# Thickness of a film with (10-11) faces and the minimum direct gap of CdTiO3 (R-3): locating a target value

We want the minimum direct gap of CdTiO3 (R-3) to be 2.846 eV, within 0.002 eV. The question is which thickness of a film with (10-11) faces gives this. Calculations with PBEsol in Quantum ESPRESSO answer it. The runs can be done at 4.3, 8.7, 13 and 17.4 Å. No other settings are possible.

At 8.7 Å, the first calculation gives 2.723 eV.

We are too low, but one run cannot show the way. The next run is at 4.3 Å. It gives 2.637 eV.

The direction was wrong. A run on the other side, at 13 Å, gives 2.847 eV.

This meets the target of 2.846 eV within the tolerance. The search took three runs.